## Al2O3 (R-3c): which pressure gave the lattice parameter a we were after

We used UPET 0.3.1 with PET-OMat-S to work out which pressure gave Al2O3 (R-3c) a lattice parameter a of 4.7868 Å, allowing 0.0040 Å either way. Only the settings 0, 3, 6, 9 and 12 GPa are admissible for the calculations.

At 0 GPa, the starting point, the calculation gave 4.8084 Å. At this point the value was too high. We knew that pressure usually shortens the lattice parameters, so we moved to 3 GPa, which gave 4.7890 Å. So we had hit the target within the tolerance and stopped.